Among 9 crystals that contain fluorine, I look for one with a volume per atom of 15.2 Å³, within 0.1 Å³, calculating one candidate at a time with PBE+U in VASP 6.6.1.

The table below lists the mean atomic mass of each candidate, which is already known.

| candidate | mean atomic mass (u) |
|---|---|
| VMnAuF6 (P4_2nm) | 46.32 |
| CdFeCoF6 (C2/c) | 37.91 |
| Sr4Co3F14 (P-62m) | 37.77 |
| SrVZnF7 (C2) | 33.69 |
| Li2CoOF2 (P4/nmm) | 21.13 |
| Cs3MgNi2F9 (P6_3/mmc) | 47.43 |
| KHf2FeF11 (Cm) | 44.06 |
| Na2MnAlF7 (Imma) | 23.72 |
| Hf2MnAgF11 (C2/m) | 48.58 |

Among crystals that contain fluorine, a higher mean atomic mass mostly goes with a larger volume per atom, according to earlier results. That guides which candidate I try. First comes CdFeCoF6. Its volume per atom is 13.6 Å³. Since the result lies below the target, I pick Cs3MgNi2F9, whose mean atomic mass is higher at 47.43 u. It gives 15.9 Å³. From the last two results, a straight line gives about 44.53 u for the mean atomic mass. I take KHf2FeF11 (44.06 u), the nearest candidate left, and get 15.7 Å³. I have no untried candidate left in the range that matters. The data and the search rule put the mean atomic mass of the wanted crystal between 37.91 u and 44.06 u, yet every remaining crystal lies outside that window. KHf2FeF11 comes closest with 15.7 Å³.